# A search among crystals of space group C2/m for a prescribed band gap

The question addressed here is which of 13 crystals of space group C2/m has a band gap of 5.3 eV, within 0.2 eV. The band gap is calculated with SCAN in VASP, one candidate at a time. Prior to these calculations, all structures were relaxed with PBEsol. The table below lists the candidates together with their mean atomic masses, which are already known.

```
candidate   mean atomic mass (u)
SiSn                          73
Hf6C5                        103
AlFeBi2O6                     60
Nb3VO8                        38
ScInO3                        42
Al2O3                         20
LaTaSn2O6                     65
Ti3VO8                        27
ScAlO3                        24
ScGaO3                        33
IrRu                         147
MgSiO3                        20
Ba2GePbF12                    49
```

The choice is guided by earlier results for crystals of space group C2/m, in which those with a higher mean atomic mass mostly have a smaller band gap. The first candidate is AlFeBi2O6, whose band gap comes out as 0.0 eV. As the value falls short of the target, the next candidate is chosen with a lower mean atomic mass. This is Al2O3 (20 u), which yields 5.4 eV. This identifies the crystal sought, after two runs.